Our target is a strain normal to the plane of -1.737 % for Al2BiP (R-3m), within 0.200 %. We vary the biaxial strain in the (0001) plane and calculate each setting with PET-MAD-S 1.6 in UPET. Here the calculation accepts only a few settings, namely -2.4, -1.2, +1.2 and +2.4 %.

We start with +1.2 % and obtain -0.783 %.

The last value is too high, and a crystal that is stretched in a plane usually gets thinner across it. So we step to +2.4 %, where the calculation returns -1.625 %.

This result meets the target within the tolerance, and the search ends.